## Candidate search for a specified minimum direct gap among crystals that contain tin

Among 16 crystals that contain tin, a crystal with a minimum direct gap of 0.39 eV, within 0.09 eV, was sought. Candidates were calculated one after another using PBE+D3(BJ) in VASP. The geometries had been relaxed with a different method, PBE, prior to these calculations.

Values of mean atomic mass, available in advance for all candidates, are listed here.

| candidate | mean atomic mass (u) |
|---|---|
| CsRbSn2Br6 (P4/mmm) | 94 |
| SnSiO4 (Pmn2_1) | 35 |
| Si5SnC6 (P31m) | 28 |
| K2SnCl6 (P4/mnc) | 46 |
| Na2CdSnO4 (P-6m2) | 43 |
| SnSeS (Imma) | 77 |
| SnO2 (rutile) | 50 |
| Sn4Se5S3 (Cm) | 80 |
| Si4SnC5 (I-4m2) | 29 |
| ZnSnO3 (C2/m) | 46 |
| Zn3Sn2O5 (Imm2) | 51 |
| GeSn3O8 (Immm) | 46 |
| SnSiO4 (I4_1/amd) | 35 |
| GeSn5N8 (Pm) | 56 |
| Na2SrSnO4 (P-6m2) | 40 |
| SnSO5 (Pnma) | 33 |

In earlier results for crystals that contain tin, a smaller minimum direct gap was mostly found where the mean atomic mass was higher. This trend guided the search.

Si5SnC6 was calculated first and gave 2.47 eV.

The value was too high. The search moved to a higher mean atomic mass with SnSeS (77 u), which gave 0.43 eV.

The tolerance was met with this crystal, and the search ended.